**Dependence of the volume per atom of Sc4AlN5 (R-3m) on the biaxial strain in the (0001) plane**

At what biaxial strain in the (0001) plane does the volume per atom of Sc4AlN5 (R-3m) come to 10.381 Å³, within 0.040 Å³? To find out, calculations were run with PET-OMAD-S in UPET. Calculations are available only at the settings -2.4, -1.2, 0, +1.2 and +2.4 %.

The first run, at 0 %, gives 10.560 Å³.

It is established that stretching a crystal usually gives it more volume. Since the value so far is too high, the search moved to −1.2 %, where the calculation gave 10.364 Å³. With 10.364 Å³ at −1.2 %, the target of 10.381 Å³ is reached, and the search is complete after two runs.